Which of 11 films that contain barium has an ionisation energy of 4.3 eV, within 0.1 eV? Ionisation energy is calculated one candidate at a time with HSE06 in the unnamed plane-wave code. From earlier calculations, the candidates have the following band gaps.

```
candidate	crystal structure	film	band gap (eV)
BaAgSeF(100)	P4/nmm	8.6 Å	2.045
Ba2HfSe4(100)	I4/mmm	10.2 Å	1.984
Ba2CuP2O8(001)	C2/m	6.6 Å	3.654
Ba3MoO6(010)	C2/m	6.0 Å	3.568
BaY2NiO5(100)	Immm	3.7 Å	3.511
BaTiS4(001)	C2/c	8.3 Å	2.348
Ba2Sn3O8(110)	C2/m	11.4 Å	3.601
Ba4P2O(110)	Cmce	9.7 Å	1.411
Ba2MgAs2(100)	Cmc2_1	6.8 Å	0.569
BaMoO4(001)	I4_1/a	6.3 Å	5.663
Ba2SrS3(100)	Immm	11.0 Å	2.697
```

Earlier results for films that contain barium show that those with a larger band gap mostly have a higher ionisation energy. This guides the choice.

First candidate: Ba2Sn3O8(110), ionisation energy 5.9 eV.

This is too high, so a crystal with a smaller band gap is taken next: BaAgSeF(100), whose band gap is 2.045 eV. It gives 4.2 eV.

It is within tolerance, so this is the crystal sought.